At which strain along [111] under uniaxial stress does the uniaxial stress of CdTe (zinc blende) come to 0.5 GPa, within 0.1 GPa? Calculations with MACE-MPA-0+D3(BJ) in MACE 0.3.16 answer the question. For this question, the data set offers runs at -1, -0.5, +0.5 and +1 % and nowhere else.

A first run at -1 % returns -0.4 GPa. The current value is too low, and more stretching needs more tensile stress. The search therefore continues with -0.5 %, where it finds -0.2 GPa. A straight line through the last two runs reaches the target at about +1.25 %. The nearest available setting is +1 %, which gives 0.5 GPa. The target, 0.5 GPa, is reached within the tolerance, and the search stops.